This brief looks among 15 crystals that contain oxygen for one with an elastic constant C12 of 62.4 GPa, with a tolerance of 3.0 GPa. Runs use PBE in the unnamed code, one candidate at a time. Earlier calculations give the volume per atom of each candidate:

```
candidate	volume per atom (Å³)
NaNbO3 (R3c)	12.4
Sr2MgReO6 (Fm-3m)	12.6
LiBiO3 (R-3c)	12.4
MgZnO2 (P3m1)	12.3
Lu2Si3N4O3 (P-42_1m)	11.7
NaLaZr2O6 (P4/mmm)	14.1
TiMnO3 (R-3)	11.0
ScAlCu2O4 (P-3m1)	11.6
Sr2ZrRuO6 (P4/mmm)	13.5
TiIn2MoO6 (P4/mmm)	12.5
WO3 (ReO3 type)	14.0
AlInO3 (R3m)	11.2
Ba2SrHf3O9 (P4/mmm)	14.7
Na2TiMoO6 (P4/mmm)	11.7
BaSrGe2O6 (P4/mmm)	12.0
```

For crystals that contain oxygen, earlier results show volume per atom and elastic constant C12 mostly moving in opposite directions: a larger volume per atom usually means a lower elastic constant C12. I pick candidates accordingly.

First, LiBiO3: 66.4 GPa. That is too high, so I turn to a crystal with a larger volume per atom: TiIn2MoO6, at 12.5 Å³. It gives 108.3 GPa. Against the rule of thumb, TiIn2MoO6 moved the value away from the target. The volume per atom does not decide everything. Since the value is too high, NaLaZr2O6 follows, its volume per atom being larger at 14.1 Å³. It yields 63.1 GPa. The result is close enough to 62.4 GPa. I take this crystal as the answer.